Searching crystals of space group Pmn2_1 for a given Debye temperature

Here the aim is to find, among 12 crystals of space group Pmn2_1, one with a Debye temperature of 605.1 K, within 9.0 K. The calculations use SevenNet-l3i5 in SevenNet and cover one candidate at a time.

Below, the mean nearest-neighbour distance of each candidate is given. All values stem from earlier calculations.

| candidate | mean nearest-neighbour distance (Å) |
|---|---|
| Mg2GaAgS4 | 2.37 |
| PdPtGe2 | 2.51 |
| Ti2NiPtSi2 | 2.45 |
| GaAlSb2 | 2.68 |
| FeTeS | 2.35 |
| TiWO5 | 1.84 |
| ZnAg2SiS4 | 2.27 |
| ScTaO4 | 1.92 |
| ZrGeO4 | 1.97 |
| LuTaO4 | 1.94 |
| La2SeSO | 2.61 |
| Ni2PI | 2.32 |

Earlier work on crystals of space group Pmn2_1 gives a rule. A larger mean nearest-neighbour distance mostly means a lower Debye temperature. The search follows this rule.

The search begins with Ti2NiPtSi2, which gives 400.0 K.

This falls short of the target. The next crystal, ZrGeO4, has a smaller mean nearest-neighbour distance of 1.97 Å. Its result is 607.5 K.

The value is close enough to 605.1 K. This crystal is therefore the answer.